The question is which biaxial strain in the (001) plane brings the volume per atom of Al2InAs2N (I-4m2) to 20.03 Å³, within 0.02 Å³. Each run uses PBE in CP2K. The search is limited to runs at -1, 0, +1 and +2 %.

Run one: 0 %, with 19.75 Å³.

It is known that stretching a crystal usually gives it more volume. With the current value too low, the next setting is +2 %, giving 20.04 Å³. This is within tolerance of the target, 20.03 Å³, and the search ends after two runs.